## Matching a wanted minimum direct gap within a set of crystals that contain aluminium

We looked for a crystal with a minimum direct gap of 1.54 eV, within 0.06 eV, among 12 crystals that contain aluminium. Each candidate was calculated in turn with SCAN in GPAW. The formation energy of each candidate was known from earlier calculations and is listed in the following table.

| candidate | formation energy (eV/atom) |
|---|---|
| LiAlGe (half-Heusler) | -0.33 |
| AlGa4As5 (I-4) | -0.43 |
| Al2Ga2SbAs3 (P-4m2) | -0.37 |
| Al2Ga2As3P (P-4m2) | -0.52 |
| Al2GaInSb4 (Cm) | -0.19 |
| Al2SbAs (P-4m2) | -0.38 |
| AlGa5As4P2 (Pmm2) | -0.43 |
| Al2SbAs (P3m1) | -0.37 |
| Al3As2P (I-4m2) | -0.65 |
| Al2GaInP4 (Cm) | -0.57 |
| Al3InSb2As2 (Pmm2) | -0.33 |
| Al3BSb2As2 (Pmm2) | -0.09 |

Earlier results for crystals that contain aluminium had shown that those with a higher formation energy mostly had a smaller minimum direct gap, and this guided the choice.

For AlGa5As4P2, the first candidate, the minimum direct gap was 1.44 eV.

Since the result was too low, the search moved to Al2GaInP4, a crystal with a lower formation energy of -0.57 eV/atom. Its value was 2.11 eV.

Too high a value led to Al2Ga2As3P, whose formation energy of -0.52 eV/atom was higher. The calculation gave 1.54 eV.

The crystal examined last was accordingly the one being looked for.